The task is to find the share of S replaced by Te that brings the lattice parameter a of GaInS2 (R3m) to 3.80 Å within 0.02 Å. I use MACE-MPA-0+D3(BJ) in MACE for each run. Runs are only possible at 0, 25, 50, 75 and 100 %.

I start at 100 %, which gives 4.18 Å. Starting from the extreme setting gave a value that is too high, so I move inward to 75 %. The result is 4.07 Å. A linear estimate from the last two runs puts the target at about 14 %. I use the nearest setting, 25 %, and obtain 3.81 Å. I am now within the tolerance of the target and stop after three runs.

For reference, here are all the runs described above, in the order they were carried out.

| share replaced (%) | a (Å) |
|---|---|
| 100 | 4.18 |
| 75 | 4.07 |
| 25 | 3.81 |